# Lattice parameter a of SrZrO3 (cubic perovskite) versus pressure: search for a target value

For SrZrO3 (cubic perovskite), the pressure giving a lattice parameter a of 4.1357 Å (within 0.0030 Å) is determined by PET-MAD-S 1.6 calculations in UPET 0.3.1. The available settings are limited to 0, 1.5, 3 and 6 GPa.

Starting at 0 GPa, the result is 4.1434 Å.

The result so far is too high. The search continues on the side indicated by the fact that pressure usually shortens the lattice parameters, with 1.5 GPa giving 4.1306 Å.

Settings 0 GPa and 1.5 GPa are neighbours, and their results lie on either side of the target, 4.1357 Å. Neither is within tolerance, so no setting qualifies. The closest result is 4.1306 Å, for 1.5 GPa, and a straight line between the two reaches the target at about 0.9 GPa.